For GaI3O9 (P6_3), the biaxial strain in the (0001) plane was varied to bring the density to 5.043 g/cm³, within 0.020 g/cm³. Each run was a CHGNet 0.3.0 calculation in the chgnet package. We were able to run the calculations at 0, +1.2, +2.4 and +3.6 % and at no other settings.

At +3.6 %, the first calculation gave 4.792 g/cm³. At this point the value was too low. From physics, stretching a crystal usually lowers its density. Following this, +1.2 % was run next and gave 5.032 g/cm³. The result was within the tolerance, and the search ended here after two runs.